# Solution sheet: elastic constant C11 of crystals that contain tin

Task: among 8 crystals that contain tin, find one with an elastic constant C11 of 188.2 GPa, within 5.0 GPa. Each candidate is calculated in turn with LDA in Quantum ESPRESSO 7.5.

We already have the formation energy of each candidate from earlier calculations. They are listed below.

| candidate | structure | formation energy (eV/atom) |
|---|---|---|
| SnS | rock salt | -0.53 |
| ScCuSn | half-Heusler | -0.63 |
| Sn3TeSe2 | P-3m1 | -0.38 |
| ZrGe2SnO6 | P4/mmm | -1.82 |
| SnSe | rock salt | -0.44 |
| SnTe | rock salt | -0.29 |
| SnO2 | fluorite | -1.79 |
| SiSn3C4 | P-43m | 0.58 |

Among crystals that contain tin, earlier results link formation energy and elastic constant C11. A higher formation energy mostly means a lower elastic constant C11. We pick candidates on that basis.

First candidate: Sn3TeSe2. Result: 97.5 GPa.

This is too low, so we need a lower formation energy. ScCuSn has -0.63 eV/atom. Its result is 189.2 GPa.

This crystal fits. The search stops here.